For TiRuO4 (P2_1/c), we look for the biaxial strain in the (010) plane at which the density comes to 5.71 g/cm³ within 0.01 g/cm³. All runs use MACE-MPA-0 and are done in MACE. Runs can be done at 0, +1, +2 and +3 %, but not at any setting in between or beyond.

We start at 0 % and get 5.90 g/cm³. Physics helps here: stretching a crystal usually lowers its density. As the current value is too high, we move to +1 %. The result is 5.83 g/cm³.

Drawing a straight line through the last two points puts the target near +2.7 %, so we run at +3 %, the closest setting available, and get 5.71 g/cm³. This run at +3 %, with 5.71 g/cm³, is close enough to 5.71 g/cm³, and the search ends here after three runs.